Among 10 crystals that contain cobalt, which one has a volume per atom of 12.5 Å³, to within 0.4 Å³? Each candidate is calculated in turn with rev-vdW-DF2, using VASP 6.6.1.

For every candidate, the mean atomic mass is already known and is given in the following table.

\begin{tabular}{lrr}
\hline
candidate & structure & mean atomic mass (u) \\
\hline
CrCoS2Br2 & P2\_1/m & 55.81 \\
CoBiS3 & P4mm & 72.82 \\
Co2PF & R3m & 41.96 \\
HfVCo2 & P4/mmm & 86.82 \\
CoCl2 & C2/m & 43.28 \\
CoPI & Pca2\_1 & 72.27 \\
CoO2 & Fmmm & 30.31 \\
FeCoTe2 & P-4m2 & 92.49 \\
VCoN2Cl2 & P-6m2 & 34.80 \\
Co2P2Se3S3 & R3 & 51.29 \\
\hline
\end{tabular}

In earlier results for crystals that contain cobalt, crystals with a higher mean atomic mass have usually had a larger volume per atom. The search makes use of this trend.

For CoBiS3, the first candidate, the calculated volume per atom is 19.8 Å³. To bring the value down, we pick a crystal with a lower mean atomic mass: VCoN2Cl2, at 34.80 u. This gives 15.2 Å³. This is too high, so the next candidate should have a lower mean atomic mass: CoO2, with 30.31 u. It gives 12.4 Å³. That is within the tolerance, so the search ends here after three runs.